We want to find the strain along [100] under uniaxial stress at which Al3NiRu2 (Pmmm) has a volume per atom of 13.14 Å³, to within 0.01 Å³. The calculations are done with PBE in the unnamed plane-wave code. In this protocol, the allowed settings are fixed to 0, +0.75, +1.5 and +2.25 %. Intermediate settings cannot be run.

We begin with 0 %, which yields 13.10 Å³.
Known from physics: stretching a crystal usually gives it more volume. With the current value too low, the search moves to +1.5 % and obtains 13.18 Å³.
From a linear estimate through the two most recent runs, the target should lie at about +0.75 %. The next run is at +0.75 %, the nearest available setting, and gives 13.14 Å³.
The result is within the tolerance, which completes the search. In total we made three runs.